**Screening crystals of space group R3m for a target effective hole mass**

Calculations with PBEsol in GPAW 26.7.0 are used to identify which of 11 crystals of space group R3m has an effective hole mass of 0.7 mₑ, within 0.1 mₑ. The candidates are treated one at a time. The following table lists the band gap of the candidates, taken from earlier calculations.

```
candidate	band gap (eV)
AgBiTe2	0.328
VInC2	0.613
InBSbP	0.389
SnPbTeS	0.372
Cs2TiBr3Cl3	1.638
BaSnNCl	1.462
Mg3CdSe3S	2.024
InBN2	0.844
KPO3	3.083
Sc2O3	2.927
Si4Ge3SnC8	1.184
```

Earlier results for crystals of space group R3m show that those with a larger band gap mostly have a larger effective hole mass. This guides the choice of candidates.

The search begins with SnPbTeS, which gives 0.3 mₑ. As the value falls short of the target, the next candidate is chosen with a larger band gap. This is VInC2 (0.613 eV), which yields 0.8 mₑ. The result matches the target of 0.7 mₑ, so this is the crystal that was looked for.